The search seeks, among 11 films with (11-20) faces, one with an electron affinity of 3.99 eV to within 0.04 eV, calculating each candidate in turn with PW91 in VASP 6.6.1. Before these calculations, the structures were relaxed with PBEsol.

Earlier calculations give the following band gaps for the candidates.

| candidate | crystal structure | film | band gap (eV) |
|---|---|---|---|
| SnPbTeS(11-20) | R3m | 4.3 Å | 1.208 |
| Pb3TeSeS(11-20) | P3m1 | 10.9 Å | 0.626 |
| Si3Ge(11-20) | R3m | 3.9 Å, H-capped | 2.139 |
| Al2CS(11-20) | R3m | 6.9 Å | 1.129 |
| GaInAs2(11-20) | R3m | 6.2 Å | 0.315 |
| SnPb4TeSe4(11-20) | R3m | 4.3 Å | 1.281 |
| SiGe4Sn(11-20) | P3m1 | 8.2 Å, H-capped | 0.973 |
| Si(11-20) | P6_3/mmc | 9.6 Å, H-capped | 1.346 |
| Na2TaNbO6(11-20) | R-3 | 11.0 Å | 2.790 |
| GaAlP2(11-20) | R3m | 7.7 Å | 1.306 |
| Sn2TeS(11-20) | R-3m | 8.5 Å | 0.664 |

The choice is guided by earlier results for films with (11-20) faces, in which the electron affinity is mostly smaller where the band gap is larger.

1. Starting with Sn2TeS(11-20), the result is 3.86 eV.
2. Too low, so the search turns to a smaller band gap, choosing GaInAs2(11-20) (0.315 eV), which gives 4.66 eV.
3. From the last two results, a linear estimate gives a band gap of about 0.607 eV. The closest candidate left is Pb3TeSeS(11-20) (0.626 eV), which gives 3.96 eV.

The search ends here, as this crystal fulfils the requirement.